The task is to find the biaxial strain in the (001) plane at which Zr3HfO8 (P-4m2) has a minimum direct gap of 3.832 eV, within 0.040 eV. For this, calculations are made with PBEsol in VASP. Calculations can be run only at the following settings: -3, -1.5, 0, +1.5 and +3 %.

The search is started at 0 %, where 4.092 eV is obtained. So far the value is too high. One run is not enough to show which way to go, so the calculation is repeated at +3 %, giving 3.538 eV. By a linear estimate through the last two points, about +1.4 % would be needed. The run is therefore made at +1.5 %, the nearest available setting, and gives 3.855 eV. The target is therefore met within the tolerance, and the search ends here after three runs.